We look for the biaxial strain in the (001) plane at which MgZnO2 (P-4m2) has a volume per atom of 11.835 Å³, within 0.008 Å³, and run rigid-ion Morse calculations in LAMMPS to find it. The workflow accepts only -2, -1, 0, +1 and +2 % as settings, so the answer has to come from this list.

Starting at 0 %, we obtain 11.883 Å³.

With the value too high, we turn to -1 %, because stretching a crystal usually gives it more volume. This run gives 11.836 Å³.

The result falls within the tolerance, and we stop after two runs.